Here the question is which of 10 crystals of four elements gives a minimum direct gap of 2.076 eV. A deviation of 0.100 eV is allowed. The minimum direct gap is calculated candidate by candidate, using HSE06@PBE in GPAW. The geometries were not relaxed in this step. They had been relaxed with PBE before.

The mean atomic mass is already available for all candidates. The table gives it.

```
candidate            mean atomic mass (u)
RbYHf2O6 (P4/mmm)                   62.73
K2TaSbO6 (P4/mmm)                   47.69
Na2Tl2PBr (P4mm)                    94.27
Ba3SrNb2O9 (P-3m1)                  55.29
Rb2SnPbCl6 (P4/mmm)                 70.95
Mg2InTlH6 (P4/mmm)                  37.39
K2ZrZnS4 (F-43m)                    45.38
La2MgP2Te (P-6m2)                   81.95
Ca2MgCdO4 (P3m1)                    35.11
Zn2Cd2SeS3 (P3m1)                   66.34
```

Earlier results cover crystals of four elements. In them, the minimum direct gap is mostly smaller where the mean atomic mass is higher. This helps decide which candidate to try. Rb2SnPbCl6 is calculated first. The result is 1.937 eV. The result is below the target. A crystal with a lower mean atomic mass is needed. Zn2Cd2SeS3 has a mean atomic mass of 66.34 u, and it gives 2.026 eV. The search ends here. This crystal is the one sought.